## PtSn2Se2S4 (P3m1): setting the mean nearest-neighbour distance through the choice of pressure

The question is at which pressure the mean nearest-neighbour distance of PtSn2Se2S4 (P3m1) reaches 2.532 Å, within 0.001 Å. I approached it with LDA calculations in VASP. Please keep in mind that only 0, 1, 2, 3 and 4 GPa can be computed. Intermediate settings are not accessible.

At 0 GPa, the calculation gives 2.541 Å.

At this point the result is too high. It is known that pressure usually brings the atoms closer together, so the search moves to 2 GPa. This gives 2.535 Å.

Drawing a straight line through the two most recent points puts the target near 3.0 GPa, so the next run is at 3 GPa, the closest setting available, and it yields 2.531 Å.

With the result inside the tolerance, the search stops at this point.